Which of 16 crystals that contain tantalum has a volume per atom of 14.289 Å³, within 0.500 Å³? We calculate the volume per atom with r2SCAN in the unnamed code, one candidate at a time. The following table lists the candidates together with their known mean atomic mass.

| candidate | structure | mean atomic mass (u) |
|---|---|---|
| TiTaGe2 | Pmmm | 93.5 |
| LaTaSiGeO8 | I-4m2 | 45.7 |
| Ta3W | P4/mmm | 181.7 |
| TaC | zinc blende | 96.5 |
| Ta5Nb | P2/m | 166.3 |
| TaAlC2 | R-3m | 58.0 |
| TaPt4 | I4/m | 192.3 |
| ZrHfTaN3 | I4mm | 82.1 |
| TaNbBi2 | Imm2 | 173.0 |
| TaNbP2 | P3m1 | 84.0 |
| Ta5CoMo4 | P4/mmm | 134.7 |
| TiTa3C4 | Pmmm | 79.8 |
| HfTaN | P4/nmm | 124.5 |
| TaNb2AsO10 | Amm2 | 43.0 |
| TaAu3Te2S2 | Cmm2 | 136.4 |
| K2TaVO6 | Fm-3m | 40.6 |

The choice is guided by earlier results for crystals that contain tantalum, in which a higher mean atomic mass mostly goes with a larger volume per atom.

We start with TaAlC2, which gives 10.430 Å³.

The value is too low. TaC, whose mean atomic mass is higher at 96.5 u, comes next and gives 13.932 Å³.

That is within the tolerance, so the search ends with this crystal.